The target is a mean nearest-neighbour distance of 2.60 Å, within 0.03 Å. There are 9 crystals that contain silicon to choose from. Candidates are calculated one by one, using PET-OMat-S+D3(BJ) in UPET 0.3.1. Each candidate comes with a known mean atomic mass. The values are listed here.

| candidate | structure | mean atomic mass (u) |
|---|---|---|
| Mg3Si2SnN6 | P31m | 27.65 |
| SiGeSn2 | R3m | 84.53 |
| TiSi8SnC10 | R3m | 25.57 |
| ZrHfSi2S2 | Imma | 65.00 |
| Zr3Si6Ge3N16 | P1 | 31.58 |
| HfSiGe2Sn4O16 | Fmmm | 45.11 |
| SiGe3Sn2N8 | Pm | 42.53 |
| Ti3SiO8 | C2/m | 24.97 |
| Na2ZnSi2O6 | Fdd2 | 23.96 |

Earlier results for crystals that contain silicon show a trend. Those with a higher mean atomic mass mostly have a larger mean nearest-neighbour distance. This guides the choice.

The first candidate is HfSiGe2Sn4O16. Its mean nearest-neighbour distance comes out at 1.94 Å. The result is below the target. A crystal with a higher mean atomic mass is needed. SiGeSn2 has a mean atomic mass of 84.53 u, and it gives 2.62 Å. The value lies within the tolerance. The crystal we wanted has been found.